At which number of layers does the electron affinity of MoTe2 (P6_3/mmc) reach 3.555 eV, within 0.020 eV? We answer this with HSE06@PBE calculations in GPAW 26.7.0. All structures had been relaxed beforehand with rev-vdW-DF2. Only the settings 1, 2, 3 and 4 layers are available for runs.

At 3 layers, the first calculation yields 3.623 eV.
Since the value is too high and the direction is unknown, we try 2 layers. This gives 3.542 eV.
The deviation from the target of 3.555 eV is within the tolerance, so no further runs are needed.